# Looking among crystals of three elements for a set band gap

The search covers 10 crystals of three elements, looking for a band gap of 3.8 eV give or take 0.2 eV. Each candidate is calculated in turn, with PBE0 in VASP. Before these calculations, each structure was relaxed using r2SCAN. Known in advance for every candidate is its mean atomic mass, given here.

```
candidate	mean atomic mass (u)
In3As2P (Imm2)	87.5
GaInS3 (R3c)	56.1
MnCdS2 (Cm)	57.9
Ca5Ga2As6 (Pbam)	60.7
Na3CrI6 (P-31c)	88.2
NaAgCl2 (P3m1)	50.4
CaHfO3 (cubic perovskite)	53.3
AlIn3Sb4 (P-43m)	107.3
Ti2Si3C5 (P3m1)	24.0
Sc3GaO6 (R3)	30.1
```

Among crystals of three elements, a higher mean atomic mass has mostly gone with a smaller band gap in earlier results. The search uses this as a guide, within crystals of three elements. CaHfO3 is calculated first and gives 6.1 eV. Above the target, so the search moves to a higher mean atomic mass. In3As2P, with 87.5 u, gives 1.3 eV. A straight line through the last two results puts the target at a mean atomic mass of about 69.7 u. Of those left, Ca5Ga2As6 comes nearest (60.7 u) and gives 1.5 eV. The result falls short. Choosing a lower mean atomic mass leads to GaInS3 (56.1 u), which gives 2.0 eV. Nothing suitable turned up in four runs. The guiding rule, applied to the results to date, places the mean atomic mass between 53.3 u and 56.1 u. No untested candidate lies in that interval. The closest value was that of GaInS3, at 2.0 eV.